Which pressure gives NaAgB2Se4 (I422) a band gap of 1.07 eV, to a tolerance of 0.01 eV? Runs with PBE+D3(BJ) in SIESTA settle the question. The crystal structures had previously been relaxed with PBEsol. The available runs are limited to the settings 0, 2, 4 and 8 GPa.

At 2 GPa, the starting point, the result is 0.97 eV. This is too low, and a single run cannot show which way to move, so a second run is made at 0 GPa. It gives 0.89 eV. From the last two runs, a linear estimate puts the target at about 4.5 GPa. At 4 GPa, the nearest setting to this, the result is 1.03 eV. Further along in the same direction, at 8 GPa, the result is 1.07 eV. That result lies within the tolerance, and the search is complete.